Screening crystals of three elements for a given Fermi velocity

Which of 13 crystals of three elements has a Fermi velocity of 2.77 ×10⁵ m/s, within 0.20 ×10⁵ m/s? We answer this by calculating the Fermi velocity of one candidate after another with vdW-DF-cx in SIESTA 5.4.2. The crystal structures had been relaxed with PBEsol before these calculations. The mean atomic mass, known beforehand for all candidates, is given in the table below.

| candidate | mean atomic mass (u) |
|---|---|
| LuGa2Pt (P4/mmm) | 127 |
| HfWN2 (P-6m2) | 98 |
| ZrNbSi2 (Pmmm) | 60 |
| GaAuRu2 (P4/mmm) | 117 |
| Co2RhIr (P3m1) | 103 |
| LuIn2Pt (P4/mmm) | 150 |
| ZrHfC (R3m) | 94 |
| VCrSe2 (P-3m1) | 65 |
| Fe2NiPt (R-3m) | 91 |
| Mn2CoGe (F-43m) | 60 |
| AlAuTe2 (R3m) | 120 |
| Co2NiRh (P3m1) | 70 |
| Fe2CoNi (Heusler) | 57 |

The choice of candidates follows a trend from earlier results for crystals of three elements: a higher mean atomic mass mostly comes with a higher Fermi velocity.

1. ZrHfC is calculated first and gives a Fermi velocity of 3.95 ×10⁵ m/s.
2. To lower the result, we select VCrSe2, with a lower mean atomic mass of 65 u. Its value is 2.44 ×10⁵ m/s.
3. A straight line through the last two results puts the target at a mean atomic mass of about 71 u. Of the remaining candidates, Co2NiRh comes nearest (70 u), and it gives 2.74 ×10⁵ m/s.

This crystal meets the target, and no further candidates are examined.